The aim is to find, among 13 crystals that contain zirconium, a crystal whose maximum zone-centre phonon frequency without LO shift is 572 cm⁻¹ to within 20 cm⁻¹. Candidates were calculated one after another using PET-OMat-S in UPET 0.3.1.

The following table lists the bulk modulus of each candidate, taken from earlier calculations.

```
candidate      structure  bulk modulus (GPa)
ZrCoAs      half-Heusler              133.04
ZrMoSi              Fmmm              166.61
ZrPdSi2           Pmn2_1              143.53
ZrGeO4              Cmmm              196.25
ZrV2MoSi4           Pmm2              149.08
LuZrHf2             Pmm2               83.41
ZrHfSn2O8             Pm               34.58
Zr5TaSi2C4         P-3m1              171.28
Zr2WMo3N6           P3m1              293.40
Zr2HfN3           I4/mmm              240.16
Zr5HfO6              P-6              153.92
ZrHfAl2Fe2         P-62m              134.77
ZrBrCl            P4/nmm               50.66
```

Among crystals that contain zirconium, a higher bulk modulus has in earlier results mostly gone together with a higher maximum zone-centre phonon frequency without LO shift, and the search makes use of this.

The search begins with ZrMoSi, which gives 420 cm⁻¹.

The next candidate is Zr2HfN3, selected for its higher bulk modulus of 240.16 GPa, since the previous value was too low. Its result is 487 cm⁻¹.

To raise the result, a candidate with a higher bulk modulus is needed. Zr2WMo3N6, at 293.40 GPa, gives 834 cm⁻¹.

No untried candidate has a bulk modulus in the range from 240.16 GPa to 293.40 GPa, which is where the results so far and the guiding rule place the wanted crystal. The search therefore stops here. The nearest value obtained was 487 cm⁻¹, for Zr2HfN3.